The task is to find the strain along [0001] under uniaxial stress at which the mean nearest-neighbour distance of In6SbAs4P (P3m1) reaches 2.6263 Å, within 0.0009 Å. Calculations with GFN1-xTB in tblite answer this. Calculations are available only at -1.2, 0, +1.2 and +2.4 %.

A first calculation at +2.4 % yields 2.6443 Å. A result that is too high calls for a change of setting. The change is chosen because stretching a crystal usually moves its atoms apart. +1.2 % is taken next. It yields 2.6399 Å. The last step went the right way but not far enough. The next run is at 0 %, further on. It gives 2.6332 Å. By a straight line through the last two results, the target lies at about -1.2 %. Of the available settings, -1.2 % is nearest. It yields 2.6260 Å. The tolerance is met. The search took four runs in total.